At what strain along [0001] under uniaxial stress does the transverse strain of TaNbN (P3m1) come to 0.37 % within 0.03 %? I determined this with PET-OMAD-S calculations in UPET 0.3.1. The available runs cover -1, -0.5, +0.5 and +1 % and nothing in between.

The first run, at +0.5 %, gives -0.14 %. With the value too low, I used what is known from physics: a crystal that is stretched in one direction usually shrinks across it. That pointed me to -1 %, and the run gave 0.38 %. This lies close enough to the target of 0.37 %, and I stopped after two runs. Between the runs, the interpolated setting for exactly 0.37 % is about -0.971 %.